The aim is a crystal with a minimum direct gap of 1.12 eV, within 0.10 eV, chosen from 12 crystals of space group Cm that contain oxygen. Candidates are calculated one by one with PBE in GPAW. I start from the formation energy of the candidates, which is known from earlier calculations:

```
candidate   formation energy (eV/atom)
Sc2SiSnO7                      -2.7374
HfNb2GeO8                      -2.5682
HfSiN2O                        -1.6918
AlGa3O6                        -2.0689
MgSiO3                         -2.4193
Zr2HfGeO8                      -2.9381
Ca4B3SbO10                     -2.6261
MgZn4O5                        -1.6528
CdSn3O4                        -1.0653
Sc2ZrSiO7                      -3.2400
Y4S5O                          -2.3100
Tl6SbAsO6                      -0.8087
```

Within crystals of space group Cm that contain oxygen, earlier results point to a trend: the formation energy and the minimum direct gap mostly move in opposite directions. I choose the next candidate with this in mind. For AlGa3O6, the first candidate, I find 2.22 eV. Since the value lies above the target, I choose a crystal with a higher formation energy. This is MgZn4O5 (-1.6528 eV/atom), which gives 1.07 eV. This is near enough to 1.12 eV, and I take this crystal as the one sought.